**Matching a wanted elastic constant C11 within crystals that contain sulfur**

PBE calculations in Quantum ESPRESSO 7.5, one candidate at a time, seek an elastic constant C11 of 123.28 GPa (within 6.00 GPa) among 14 crystals that contain sulfur. The table lists the volume per atom of each candidate, as obtained in earlier calculations.

| candidate | volume per atom (Å³) |
|---|---|
| MgZn2HgS4 (P3m1) | 22.5 |
| Y4PS3 (Pm-3m) | 21.5 |
| Nb4CS2N (P-3m1) | 13.7 |
| Mg3HgSeS3 (P3m1) | 24.9 |
| MgZn2CdS4 (P3m1) | 22.3 |
| BeS (zinc blende) | 14.5 |
| BaS (rock salt) | 33.4 |
| ZnBeS2 (P3m1) | 17.3 |
| MgCdSeS (P3m1) | 26.5 |
| CaPbS2 (P4/mmm) | 25.3 |
| GeS (R3m) | 21.1 |
| Al6Cd4SO12 (I-43m) | 15.6 |
| Mg4Al6SO12 (I-43m) | 14.0 |
| Be3HgS4 (P3m1) | 17.0 |

In earlier results for crystals that contain sulfur, the elastic constant C11 is mostly lower where the volume per atom is larger. Candidates are chosen accordingly.

First candidate: Al6Cd4SO12, giving 131.97 GPa.

Since the value is too high, the search moves to a larger volume per atom: Be3HgS4 (17.0 Å³), giving 125.36 GPa.

The result is within the tolerance, and this crystal is the one sought.